Among 9 crystals of space group I-42m, we look for one whose minimum direct gap equals 0.841 eV, within 0.070 eV, calculating one candidate after another with r2SCAN+D3(BJ) in GPAW.

The following table lists the volume per atom for each candidate, taken from earlier calculations.

| candidate | volume per atom (Å³) |
|---|---|
| CdCu2SiTe4 | 27.40 |
| ZnGa2S4 | 20.45 |
| AlCd2AuSe4 | 26.09 |
| Si3GeS8 | 21.07 |
| Al4As3P | 22.04 |
| LiAlCd2Se4 | 25.51 |
| ZnBe3O4 | 7.94 |
| AlCd2AgSe4 | 26.26 |
| Al4SbAs3 | 24.11 |

For crystals of space group I-42m, earlier results indicate that the volume per atom and the minimum direct gap mostly move in opposite directions. The search therefore picks candidates by their volume per atom.

The first candidate is Al4SbAs3, with a minimum direct gap of 1.512 eV. The result lies above the target. We move to a larger volume per atom and take CdCu2SiTe4 (27.40 Å³), which yields 0.806 eV. That identifies the crystal in question, which ends the search after two runs.